Of 15 crystals that contain silicon, which reaches a minimum direct gap of 1.8 eV, within 0.2 eV? Calculations with revPBE in GPAW answer this, one candidate at a time. All calculations used structures relaxed earlier with PBEsol.

The mean atomic mass of each candidate is already known:

\begin{tabular}{lrr}
\hline
candidate & structure & mean atomic mass (u) \\
\hline
SiGeN2O & P2\_1 & 28.95 \\
Zr3Si3N8 & C2 & 33.57 \\
Hf3Si3N8 & C2 & 52.27 \\
Si5GeN8 & Pm & 23.22 \\
Si5PbN8 & I-4 & 32.83 \\
ZrSiC2 & P6\_3mc & 35.83 \\
GeSiC2 & P3m1 & 31.18 \\
SiPbC2 & P3m1 & 64.83 \\
Ru4Si3Ge & R3 & 70.15 \\
MgZnSi2O6 & Cm & 24.18 \\
SiO2 & rutile & 20.03 \\
HfSi4GeN8 & Pm & 33.97 \\
SiCO4 & F-43m & 17.35 \\
Si5Ge6Sn & Pmm2 & 57.91 \\
Si2GeO6 & C222 & 24.98 \\
\hline
\end{tabular}

The choice is guided by earlier results for crystals that contain silicon: a higher mean atomic mass usually comes with a smaller minimum direct gap.

1. Starting with Si2GeO6 gives a minimum direct gap of 4.9 eV.
2. The value lies above the target, so Hf3Si3N8 is chosen for its higher mean atomic mass, 52.27 u. It yields 1.8 eV.

The result is within the tolerance. This crystal is the one sought, found after two runs.